**Dependence of the band gap of ZrHfSe4 (single layer) on biaxial strain in its plane**

To locate the biaxial strain in its plane that brings the band gap of ZrHfSe4 (single layer) to 0.51 eV (tolerance 0.02 eV), we carried out a series of PBE calculations with GPAW. Calculations are available only at the following settings: 0, +1, +2 and +3 %.

An initial calculation at +2 % yields 0.73 eV.

The result is too high. Because one run does not reveal the trend, a further calculation at 0 % was carried out, giving 0.51 eV. This agrees with the target of 0.51 eV within the tolerance, and the search ends after two runs.